Share of In replaced by Ga required for a target transverse speed of sound in InAs (zinc blende)

The aim was a transverse speed of sound of 2.758 km/s for InAs (zinc blende), with a tolerance of 0.040 km/s, reached by varying the share of In replaced by Ga. All runs were done in the unnamed plane-wave code at the r2SCAN+D4 level. Runs were available for 0, 25, 50, 75 and 100 %, and only for these.

The first run, at 0 %, gave 2.272 km/s. Next came 50 %, which gave 2.576 km/s. It was chosen because the first run, made at an extreme setting, had given a value that was too low, leaving settings on one side only. From the last two runs, a linear estimate placed the target near 80 %. Since 75 % was the closest available setting, it was used, giving 2.767 km/s. With this the target of 2.758 km/s was met within the tolerance, and the search stopped.